We search among 12 crystals of 5 elements for one with an effective hole mass of 0.767 mₑ. A difference of 0.030 mₑ is allowed. Each candidate is calculated in turn with PBE in VASP.

We already have the band gap for all candidates from earlier calculations. They are listed below.

```
candidate	structure	band gap (eV)
Mg2Zn2TeSeS2	Pm	1.0
Mg2Zn3CdSe3S3	P31m	1.3
ZrHfTi2Pb4O12	Imm2	2.3
Al2GaIn5As2P6	Cm	0.4
Mg4ZnCd3Se3S5	Cm	1.8
Mg2ZnHgTe3Se	Aem2	0.9
CsKLaAgCl6	F-43m	3.5
Al3InB2As4P2	C2	0.7
KBe2BO3F2	R32	6.0
CuAg2TeS3I	Cm	0.7
LaZrAlPbO6	F-43m	3.1
Zn2CdSnTe2Se2	Cmm2	0.4
```

Earlier results for crystals of 5 elements show a pattern. Those with a larger band gap mostly have a larger effective hole mass. We use this to choose the next candidate.

The first candidate is Mg2Zn3CdSe3S3. Its effective hole mass comes out as 0.456 mₑ. The result is too low. A crystal with a larger band gap should help. We choose ZrHfTi2Pb4O12, at 2.3 eV, and get 0.597 mₑ. Linear estimate puts the band gap at about 3.5 eV, so CsKLaAgCl6 (3.5 eV) is next. It gives 0.929 mₑ. A linear estimate through the two most recent results gives a band gap of about 2.9 eV. Of the candidates still available, LaZrAlPbO6 lies nearest at 3.1 eV, and its result is 0.907 mₑ. The search ends here without a match. From the results so far and the rule behind the search, the wanted crystal should have a band gap between 2.3 eV and 3.1 eV. No untried candidate falls in that range. The closest result was that of LaZrAlPbO6, at 0.907 mₑ.